**Screening crystals of space group Cmm2 that contain oxygen for a target shear modulus**

Which of these 8 crystals of space group Cmm2 that contain oxygen comes to a shear modulus of 76.0 GPa within 1.0 GPa? Candidates are taken one at a time, with PET-OMat-S calculations in UPET. The table below gives the volume per atom of every candidate, taken from earlier calculations.

```
candidate  volume per atom (Å³)
IrRu2MoO8                11.009
HfSiGe2O8                10.057
TaIr2RuO8                11.245
Zr2NbVO8                 12.385
WSiGe2O8                  9.972
SiGe2SnO8                 9.988
NbIrRu2O8                11.188
HfTi2NbO8                11.623
```

Previous results suggest that, for crystals of space group Cmm2 that contain oxygen, the shear modulus is mostly lower where the volume per atom is larger. Candidates are picked with this in mind.

1. The calculation for HfSiGe2O8, the first candidate, gives 123.8 GPa.
2. As the result is above the target, the next candidate should have a larger volume per atom. Zr2NbVO8, at 12.385 Å³, comes out at 76.4 GPa.

This is the crystal we were looking for, so the search stops here.